A search was made for the biaxial strain in the (100) plane at which the minimum direct gap of In2O3 (Pbcn) equals 0.887 eV to within 0.007 eV, using PBE as implemented in GPAW. Only the settings -1.5, -1, -0.5 and 0 % can be examined, as the runs are restricted to these values.

The value obtained at 0 %, the starting point, is 0.786 eV. With the first run placed at one end of the range of settings and its result too low, the remaining candidates all lay on one side, and the following run, at −0.5 %, gave 0.837 eV.

A straight line through the last two results reaches the target at about −0.99 %. The nearest available setting is −1 %, which gives 0.889 eV. That result falls within the tolerance, which brought the search to an end.